### Ga3AlN4 (Pm): finding the pressure that gives the wanted lattice parameter b

The question here is which pressure brings the lattice parameter b of Ga3AlN4 (Pm) to 3.137 Å, within 0.005 Å. I ran MACE-MPA-0 in MACE 0.3.16 to find it. The available runs cover 0, 5, 10, 15 and 20 GPa and nothing in between.

I start at 0 GPa and get 3.184 Å. With the value too high, I used what is known from physics: pressure usually shortens the lattice parameters. That pointed me to 10 GPa, and the run gave 3.126 Å. The target lies between the results at 0 GPa and 10 GPa, so I run 5 GPa, between them. It gives 3.153 Å. Neither 5 GPa nor 10 GPa gives a result within the tolerance, although these neighbouring settings bracket the target of 3.137 Å. 10 GPa is the closer of the two, with 3.126 Å. If the value changes linearly between them, the target lies at about 8.0 GPa.